At which strain along [0001] under uniaxial stress does the minimum optical phonon frequency of Sc (hcp) reach 146.49 cm⁻¹, within 0.80 cm⁻¹? We answer this with calculations using PBEsol in VASP. Runs are available at -4.5, -3, -1.5 and 0 % and at no other settings.

To begin, we try 0 %. The result is 135.70 cm⁻¹. The value from the first run, made at the end of the range, is too low. The remaining settings all lie on one side, so -3 % comes next. It yields 145.05 cm⁻¹. The last step went the right way but not far enough, so we go further, to -4.5 %. This gives 148.99 cm⁻¹. No setting reaches the target within the tolerance. The target of 146.49 cm⁻¹ lies between the results for the neighbouring settings -4.5 % and -3 %, but neither result is close enough. The closest is -3 %, with 145.05 cm⁻¹. A straight line between the two results reaches the target at about -3.5 %.